The question was which pressure brings the density of CdPbS2 (P3m1) to 5.426 g/cm³, give or take 0.010 g/cm³. I answered it with PET-MAD-S 1.6 runs in UPET. The calculations can only be done at 0, 0.5, 1 and 2 GPa, so those are the values to pick from.

I started at 2 GPa. That gave 5.574 g/cm³. The value is too high. From physics, pressure raises the density. So the next run uses 0.5 GPa. The result is 5.397 g/cm³.

The runs at 0.5 GPa and 2 GPa bracket the target. Next was 1 GPa, in between. That gave 5.458 g/cm³. I could not reach 5.426 g/cm³. The neighbouring settings 0.5 GPa and 1 GPa bracket it, but both results are outside the tolerance. 0.5 GPa is closest, with 5.397 g/cm³. A straight line between them crosses the target near 0.74 GPa.